Finding the biaxial strain in the (0001) plane that gives SiC (R3m) a chosen electronic permittivity

What biaxial strain in the (0001) plane gives SiC (R3m) an electronic permittivity of 7.207, within 0.004? PBEsol calculations in the unnamed plane-wave code provide the answer. Calculations are available only at -1, -0.5, 0, +0.5 and +1 %.

The first result, at 0 %, is 7.185. A second run is needed to find the direction, as the value is too low. At +1 % it gives 7.231.

The last two runs, joined by a straight line, point to about +0.48 %. At +0.5 %, the nearest available setting, the value is 7.207. That lies close enough to the target of 7.207, and the search stops here.

The table below lists all runs in the order in which they were made.

\begin{tabular}{lr}
\hline
strain (\%) & electronic relative permittivity \\
\hline
0 & 7.185 \\
1 & 7.231 \\
0.5 & 7.207 \\
\hline
\end{tabular}